## Finding the strain along [100] under uniaxial stress that gives CdH2O2 (Cm) a chosen transverse strain

We ask at which strain along [100] under uniaxial stress the transverse strain of CdH2O2 (Cm) reaches -0.7 % within 0.1 %, and answer this with LDA calculations in VASP 6.6.1. We compute this quantity only at -2, -1, +1 and +2 %.

We start at -1 % and obtain 0.4 %. The value so far is too high. Since a crystal that is stretched in one direction usually shrinks across it, the next run uses +2 %, which gives -0.8 %. The result meets the tolerance, and no further runs are needed.